This section asks one question. What pressure gives NbV2Si6 (C222) a lattice parameter c of 6.372 Å, within 0.003 Å? Runs with PBEsol in GPAW settle it. The available settings are 0, 2, 4 and 6 GPa. No others can be used.

At 0 GPa, the first run yields 6.413 Å.

The current result is too high. Because pressure usually shortens the lattice parameters, the search turned to 4 GPa, which gave 6.374 Å.

This meets the target of 6.372 Å within the tolerance. The search ends after two runs.